## Search among crystals of space group P4_32_12 for a target minimum direct gap

A minimum direct gap of 6.7 eV, to within 0.2 eV, is the aim of a search among 8 crystals of space group P4_32_12. Candidates are calculated one at a time with PBE in GPAW 26.7.0. The mean atomic mass of each candidate is already known and is listed below.

| candidate | mean atomic mass (u) |
|---|---|
| CO2 | 14.7 |
| TeSe2 | 95.2 |
| GeO2 | 34.9 |
| TeS2 | 63.9 |
| CdP2 | 58.1 |
| SiO2 | 20.0 |
| Ge | 72.6 |
| C | 12.0 |

Earlier results for crystals of space group P4_32_12 show that a higher mean atomic mass mostly goes with a smaller minimum direct gap. This is used to guide the choice. The search starts with CdP2, giving 1.6 eV. As the value is too low, CO2 is calculated next, its mean atomic mass being lower at 14.7 u. The result is 6.8 eV. With this result, the search is concluded. This crystal meets the target.